The aim was to find the biaxial strain in the (001) plane that brings the minimum optical phonon frequency of ZnSe (zinc blende) to 202 cm⁻¹, within 1 cm⁻¹. The calculations used PBEsol in VASP. Calculations are available only at -2, -1, +1 and +2 %.

A first calculation at +1 % yielded 206 cm⁻¹.

Since one run alone gives no direction and the value was too high, a second run followed at -2 %. It yielded 214 cm⁻¹.

From the last two runs, a linear estimate puts the target at about +2.5 %. The run at the nearest setting, +2 %, yielded 202 cm⁻¹.

This lies within the tolerance of the target value. No further runs are needed.